Which of 15 crystals of space group P-3m1 has a band gap of 2.53 eV, to within 0.10 eV? To answer this, the band gap is calculated for individual candidates in turn, using HSE06@PBE in GPAW 26.7.0. The crystal structures used here had previously been relaxed with PBE. For all candidates, the mean atomic mass is available in advance, as given in the following table.

| candidate | mean atomic mass (u) |
|---|---|
| Cs3Sb2Cl9 | 69 |
| HfSiO4 | 45 |
| K2Si2Ge2O7 | 30 |
| Ba2Li2Mg2O5 | 38 |
| Al3Ga4InO12 | 33 |
| Ba3HfSn2O9 | 65 |
| Ca2Li2Mg2O5 | 20 |
| Cs3Sb2Br9 | 97 |
| Ga2O3 | 37 |
| SrMg2As2 | 57 |
| CdPb2Te3 | 152 |
| CsLiI2 | 98 |
| Lu2SO2 | 83 |
| Ag3IBr2 | 102 |
| Mg2GeO4 | 26 |

The selection relies on a trend seen in earlier results for crystals of space group P-3m1: those with a higher mean atomic mass mostly have a smaller band gap.

The first candidate is Lu2SO2, whose band gap comes out as 4.17 eV.

Since the result exceeds the target, the next candidate should have a higher mean atomic mass. This is Ag3IBr2 (102 u), which gives 1.75 eV.

Drawing a straight line through the two most recent results gives a mean atomic mass of roughly 96 u. Among those left, Cs3Sb2Br9 (97 u) is nearest and yields 2.60 eV.

This crystal matches the target of 2.53 eV within the tolerance. The search ends after three runs.